At which thickness of a hydrogen-capped film with (10-10) faces does Si (P6_3/mmc) reach a minimum direct gap of 1.194 eV, within 0.030 eV? This is determined by calculations with HSEsol in VASP. Crystal structures were relaxed with PBEsol before these calculations. Runs exist for 6.6, 10, 13.3 and 16.6 Å only. Other settings are not covered.

Starting value: 1.721 eV at 6.6 Å.

Result of the first run, at an extreme setting: too high. Settings on one side are therefore excluded, and 10 Å is run next. It gives 1.437 eV.

The value moved toward the target but did not reach it, so 13.3 Å is tried next. It gives 1.294 eV.

Right direction, insufficient step. Next run at 16.6 Å: 1.212 eV.

With 1.212 eV at 16.6 Å, the target of 1.194 eV is met after four runs.